# Tuning the density of Si2GeSnO8 (Immm) through the pressure

I looked for the pressure at which Si2GeSnO8 (Immm) has a density of 5.729 g/cm³, within 0.010 g/cm³. The runs used PET-OMAD-S in UPET. We can only run it at 0, 3, 6, 9 and 12 GPa.

The starting point was 0 GPa, which gave 5.591 g/cm³. So far the value is too low. Since pressure raises the density, the next setting should be 6 GPa. It gives 5.726 g/cm³. This lies within the tolerance of the target. The search took two runs.